# CrMo3N4 (P-3m1): setting the mean nearest-neighbour distance by varying the pressure

The aim is to find the pressure that brings the mean nearest-neighbour distance of CrMo3N4 (P-3m1) to 2.0894 Å, with a tolerance of 0.0010 Å. Runs were done with PBEsol in the unnamed code. Only a fixed set of settings can be used for the runs, namely 0, 5, 10 and 15 GPa.

Starting at 0 GPa, the result is 2.1079 Å.

The value so far is too high. Since pressure usually brings the atoms closer together, the next run uses 5 GPa, which gives 2.0985 Å.

A straight line through the last two runs reaches the target at about 9.8 GPa. The nearest available setting is 10 GPa, which gives 2.0895 Å.

The target of 2.0894 Å is thus met within tolerance, and the search stops here.